The share of Sb replaced by P at which the Debye temperature of GaSb (zinc blende) attains 311 K, to within 9 K, is to be determined. For this purpose, calculations are carried out with PBE using VASP 6.6.1. The settings open to calculation are restricted to 0, 25, 50, 75 and 100 %.

A first calculation is made at 75 %, giving 361 K.

This exceeds the target, but one run alone does not reveal how the value responds to the setting. A second run at 25 % gives 273 K.

A straight line through the last two runs reaches the target at about 47 %. The nearest available setting is 50 %, which gives 309 K.

The deviation from the target of 311 K is within the tolerance, so the search stops here, after three runs in all.

The following table records all of the runs described above, in chronological order.

```
share replaced (%)  elastic Debye temperature (K)
75                                            361
25                                            273
50                                            309
```